# Finding the pressure that gives Mg2Zn3O5 (R3m) a chosen density

The pressure is adjusted until the density of Mg2Zn3O5 (R3m) lies within 0.010 g/cm³ of 4.617 g/cm³. Each run uses rigid-ion Morse as implemented in LAMMPS. The calculations are available only at the following settings: 0, 2, 4, 6 and 8 GPa.

At 4 GPa, the result is 4.681 g/cm³. The value obtained so far was too high. It is known that pressure raises the density. The next run therefore used 2 GPa, on the side this points to. It gave 4.621 g/cm³. This value is within the tolerance. The search ends after two runs.